The pressure at which Si5Ge4Sn3C4 (P3m1) attains a specified density

At which pressure does the density of Si5Ge4Sn3C4 (P3m1) reach 5.281 g/cm³, within 0.020 g/cm³? This is determined here through PBEsol calculations in GPAW. The admissible settings are limited to 0, 2.5, 5, 7.5 and 10 GPa.

At 0 GPa, the initial calculation yields 4.929 g/cm³.

At this stage the result is too low. It is known that pressure raises the density. The search therefore moves to 5 GPa, where the value is 5.179 g/cm³.

From the last two runs, a linear estimate puts the target at approximately 7.0 GPa. The nearest setting that can be used is 7.5 GPa, which gives 5.286 g/cm³.

With this result inside the tolerance, the search stops.